### Picking a crystal by formation energy among crystals of space group Pm that contain selenium

The question is which of 13 crystals of space group Pm that contain selenium has a formation energy of -0.785 eV/atom, within 0.070 eV/atom. I calculated the formation energy with PBE in SIESTA, one candidate at a time. Here are the candidates with their known mean atomic mass:

| candidate | mean atomic mass (u) |
|---|---|
| Zn3HgTeSe2S | 89.29 |
| Ge2SeSO6 | 35.23 |
| Cd4SeS3 | 78.10 |
| Zn3GeTeSe2S | 73.30 |
| MgZn2CdSe4 | 72.92 |
| TaNbSe5 | 95.53 |
| Pd2Te2SeS | 96.51 |
| Sb2Te2Se | 115.54 |
| Mn3ZnSe3S | 62.40 |
| BaMgSeO | 64.15 |
| Nb2Mo2SeS5 | 61.70 |
| Sr2SeSO6 | 38.23 |
| Zn8Te5Se2S | 84.44 |

The earlier results for crystals of space group Pm that contain selenium point to a trend: a higher mean atomic mass mostly goes along with a higher formation energy. That's what guides the choice here.

The first calculation is for Zn3HgTeSe2S. It gives -0.492 eV/atom. That's above the target. Next is Cd4SeS3, whose mean atomic mass is lower at 78.10 u, and it gives -0.705 eV/atom. Going by a straight line through the last two results, the target sits at roughly 73.90 u in mean atomic mass. Next is Zn3GeTeSe2S (73.30 u), the closest match left, at -0.452 eV/atom. Zn3GeTeSe2S went in the opposite direction to what the mean atomic mass suggested, so the mean atomic mass is only a rough guide. Since the result is above the target, I picked a crystal with a lower mean atomic mass, Nb2Mo2SeS5 with 61.70 u, and got -0.941 eV/atom. A straight line through the last two results puts the target at a mean atomic mass of about 65.40 u. Of the candidates left, BaMgSeO is closest (64.15 u), and it gives -2.099 eV/atom. BaMgSeO went in the opposite direction to what the mean atomic mass suggested, so the mean atomic mass is only a rough guide. Since the result is below the target, I picked a crystal with a higher mean atomic mass, MgZn2CdSe4 with 72.92 u, and got -0.796 eV/atom. This one meets the target of -0.785 eV/atom, so the search ends here after six runs.